We looked for a bulk modulus of 221.82 GPa, within 2.00 GPa, among 11 crystals of space group Immm. One candidate at a time was calculated with SevenNet-l3i5 in SevenNet.

Earlier calculations provide the volume per atom for every candidate. These values are given in the following table.

| candidate | volume per atom (Å³) |
|---|---|
| Si3GeO8 | 8.4 |
| NiPt2Si6 | 15.3 |
| Ti2MoN3 | 9.8 |
| LaCr2B6 | 9.6 |
| SiGe2SnO8 | 10.0 |
| Al6NiRh2Ru3 | 13.3 |
| Zr2Hf3N5 | 11.9 |
| Sc6GaN7 | 11.3 |
| Ti3TaO8 | 11.1 |
| HfV3O8 | 10.9 |
| Si6GeSnO16 | 8.7 |

For crystals of space group Immm, earlier results indicate that the bulk modulus is mostly lower where the volume per atom is larger. The choice of candidates follows this trend.

The first candidate was Si3GeO8, with a bulk modulus of 258.24 GPa. Since the value was above the target, we chose a crystal with a larger volume per atom. The choice was HfV3O8, at 10.9 Å³, which gave 219.34 GPa. The value was too low. The next candidate, SiGe2SnO8, has a smaller volume per atom of 10.0 Å³, and it gave 195.87 GPa. SiGe2SnO8 did not follow the rule of thumb, since its result lay further from the target. The volume per atom is thus only a partial guide. To raise the result, the next candidate needed a smaller volume per atom. Si6GeSnO16, with 8.7 Å³, gave 252.94 GPa. A linear estimate from the last two results places the target near a volume per atom of 9.4 Å³. The closest remaining candidate is LaCr2B6 (9.6 Å³), which gave 222.29 GPa. It is therefore the crystal that was looked for. The search required five runs.